Using r2SCAN+D4 in VASP, I search for the pressure at which the band gap of BaMgC2O6 (R-3c) equals 4.767 eV, within 0.020 eV. All structures come from an earlier relaxation with PBE. The settings at which I am able to carry out runs are 0, 4, 8, 12 and 16 GPa.

At 12 GPa the calculation gives 4.827 eV. The value so far is too high, but I do not yet know which way to go. A second run at 4 GPa gives 5.019 eV. The linear estimate from the last two runs puts the target at about 14.5 GPa. The nearest setting I can use is 16 GPa, and there I get 4.771 eV. This result lies within the tolerance of the target value, so no further run is needed.